Our target is a band gap of 1.62 eV, within 0.05 eV, among 9 crystals that contain aluminium. Candidates are calculated one at a time with PBE+D3(BJ) in SIESTA.

The following table collects the volume per atom for each candidate, as obtained in earlier calculations.

| candidate | structure | volume per atom (Å³) |
|---|---|---|
| AlGa3As2P2 | Cm | 21.8 |
| Al5Ga3SbP7 | Cm | 21.5 |
| AlGaSbAs | P3m1 | 26.5 |
| Al2SbAs | P-4m2 | 26.2 |
| AlAgSi2N4 | I-4 | 10.6 |
| Al2SbAs | P3m1 | 26.2 |
| AlGa3Sb4 | Cc | 29.4 |
| Al3GaP4 | P-43m | 20.5 |
| AlGa2InP4 | I-42m | 21.8 |

Among crystals that contain aluminium, a larger volume per atom has mostly gone together with a smaller band gap in earlier results. This trend guides which candidate we try next. First in line is Al5Ga3SbP7. Its band gap is 0.48 eV. The result falls short of the target, which points to a smaller volume per atom. We therefore take AlAgSi2N4 (10.6 Å³) and obtain 1.91 eV. The value lies above the target, so we move to Al3GaP4, whose larger volume per atom of 20.5 Å³ should help. It gives 1.60 eV. This meets the target of 1.62 eV within the tolerance, so the search ends with this crystal.